Which of 14 crystals of space group P3m1 that contain arsenic has a lattice parameter a of 4.04 Å, to within 0.03 Å, is determined by calculating one candidate after another with LAK in VASP.

The following table gives the known mean atomic mass of each candidate.

```
candidate   mean atomic mass (u)
AlInAs2                       73
Cd2AsCl                       84
Al3Sb2As                      67
Al2InAsP2                     51
GaAlAs2                       62
AlGaSbAs                      73
AlGaInAs3                     73
AlIn2AsP2                     66
Al5BAs6                       50
AlBAsN                        32
Al3SbAsP                      51
AlGaIn2As4                    78
AlGaAsN                       46
Ga3SbAsP                      73
```

For crystals of space group P3m1 that contain arsenic, a higher mean atomic mass has been found in earlier results to go mostly with a larger lattice parameter a, and the selection was guided accordingly.

The calculation for Al5BAs6, chosen as the first candidate, gives 3.95 Å.

Since the value is too low, the search moves to a higher mean atomic mass. For Al2InAsP2, with 51 u, 4.04 Å is obtained.

This crystal is thus the one sought, and no further candidates were calculated. In total, two runs were made.